Screening crystals that contain molybdenum by density

Among 13 crystals that contain molybdenum, I looked for one with a density of 6.69 g/cm³, within 0.20 g/cm³, calculating the density with MACE-MPA-0 in MACE 0.3.16 for one candidate at a time.

For all candidates the mean atomic mass was already available, as follows:

| candidate | structure | mean atomic mass (u) |
|---|---|---|
| CrMoN2 | P4/mmm | 43.99 |
| YTaWMo3 | R3m | 123.59 |
| Sr3ZrMoO7 | I4mm | 46.84 |
| CaMoO4 | I4_1/amd | 33.34 |
| CrMo7N8 | Pmm2 | 52.23 |
| VW3MoC4N | Cm | 76.05 |
| ZrAlMoN3 | I4mm | 42.70 |
| ZrHfMo2C4 | C2/m | 63.71 |
| RuMo | R-3m | 98.51 |
| Al10WMo | P312 | 45.80 |
| Hf2WMoSi8 | C222 | 71.79 |
| WMoO6 | Fm-3m | 46.97 |
| V2Mo2Si5Ge3 | Amm2 | 54.34 |

In earlier results for crystals that contain molybdenum, the mean atomic masses and densities mostly rise together, a higher mean atomic mass going with a higher density. I used this when choosing among the candidates.

The search began with CrMoN2, which gave 7.64 g/cm³.

The result being too high, the next candidate was CaMoO4, which has a lower mean atomic mass (33.34 u). It gave 3.54 g/cm³.

A linear estimate from the last two results gives a mean atomic mass of about 41.52 u. The closest remaining candidate is ZrAlMoN3, with 42.70 u, which gave 6.71 g/cm³.

This crystal is therefore the one sought, found after three runs.